Effect of biaxial strain in the (0001) plane on the density of ZrHf2Se5S (P3m1)

The question is which biaxial strain in the (0001) plane brings the density of ZrHf2Se5S (P3m1) to 7.12 g/cm³, within 0.02 g/cm³. It is answered with LDA in VASP 6.6.1. The data set covers -1.6, -0.8, 0, +0.8 and +1.6 % and no other settings.

The search begins at 0 %, with a result of 7.02 g/cm³.
So far the result is too low. We know that stretching a crystal usually lowers its density. This points to -1.6 %, which gives 7.20 g/cm³.
A linear estimate from the last two runs gives about -0.89 %. We run at the nearest setting, -0.8 %, and get 7.11 g/cm³.
Result: -0.8 %, with 7.11 g/cm³. This meets the target. The search used three runs.